# Adjustment of biaxial strain in the (001) plane to reach a target maximum zone-centre phonon frequency without LO shift in ThNi2Ge2 (I4/mmm)

The aim is to determine at which biaxial strain in the (001) plane the maximum zone-centre phonon frequency without LO shift of ThNi2Ge2 (I4/mmm) reaches 254 cm⁻¹, within 1 cm⁻¹. This is addressed with calculations at the r2SCAN level in the unnamed code. Calculations are available only at -0.75, 0, +0.75 and +1.5 %.

Starting at 0 %, the calculation gives 249 cm⁻¹. This is below the target. As a single run does not show which direction to take, a second run is made at +1.5 %. It gives 239 cm⁻¹. A linear estimate from the last two runs places the target at about -0.75 %. The run is made at -0.75 %, the nearest available setting, and gives 254 cm⁻¹. The value is thus close enough to the target of 254 cm⁻¹, and the search concludes.